Target: a density of 2.685 g/cm³, within 0.100 g/cm³, among 12 crystals of space group C2 that contain oxygen. Candidates were calculated one by one with PET-MAD-S 1.6 in UPET 0.3.1.

Known values of the mean atomic mass for the candidates are as follows.

| candidate | mean atomic mass (u) |
|---|---|
| Ge4PbO9 | 46 |
| MgHfSi2O7 | 34 |
| CO2 | 15 |
| YScSi2O7 | 27 |
| Si3GeO8 | 24 |
| Ti2SnO6 | 34 |
| TiSi2O6 | 22 |
| SiO2 | 20 |
| HfMoO5 | 51 |
| ZrSi2O6 | 27 |
| Ti2GeO6 | 29 |
| SiGe3O8 | 31 |

For crystals of space group C2 that contain oxygen, earlier results show that a higher mean atomic mass mostly goes with a higher density. The choice of candidate follows this.

1. The search starts with TiSi2O6, giving 2.557 g/cm³.
2. Below the target, hence a higher mean atomic mass: YScSi2O7, with 27 u, gives 3.747 g/cm³.
3. A linear estimate from the last two points suggests a mean atomic mass near 23 u. The closest remaining candidate is Si3GeO8, at 24 u, giving 2.740 g/cm³.

That identifies the crystal sought, and no further candidates are needed.